The question: which of 11 films with (110) faces has an ionisation energy of 5.32 eV, within 0.07 eV? The ionisation energy is calculated with SCAN in VASP, one candidate at a time. The geometries come from an earlier relaxation with PBEsol. Earlier calculations give the band gap of each candidate. The table lists these values.

| candidate | crystal structure | film | band gap (eV) |
|---|---|---|---|
| AlN(110) | rock salt | 7.2 Å | 1.1 |
| ZnTe(110) | zinc blende | 10.7 Å | 2.0 |
| Na2ZnGeO4(110) | C222_1 | 10.9 Å | 3.2 |
| AlSb(110) | zinc blende | 8.7 Å | 0.8 |
| InSb(110) | zinc blende | 13.9 Å | 0.6 |
| ZnS(110) | – | 10 Å, S at the surface | 3.0 |
| GaCuTe2(110) | – | 8 Å, Te at the surface | 0.9 |
| HfTiO4(110) | I4_1md | 9.4 Å | 3.3 |
| Ga2Cu2Te3S(110) | – | 8 Å, S at the surface | 1.1 |
| ScAlGaN3(110) | I4mm | 8.6 Å | 1.9 |
| CsBr(110) | CsCl type | 15.0 Å | 4.7 |

Earlier results for films with (110) faces show a trend. Those with a larger band gap mostly have a higher ionisation energy. We use this to guide the choice.

First candidate: ScAlGaN3(110), with an ionisation energy of 4.27 eV. The last result is too low. So the next candidate has a larger band gap: HfTiO4(110), at 3.3 eV. It gives 8.00 eV. Linear estimate from the last two results: band gap about 2.3 eV. Closest remaining candidate ZnTe(110) (2.0 eV) gives 5.32 eV. This crystal is the one sought. The search took three runs.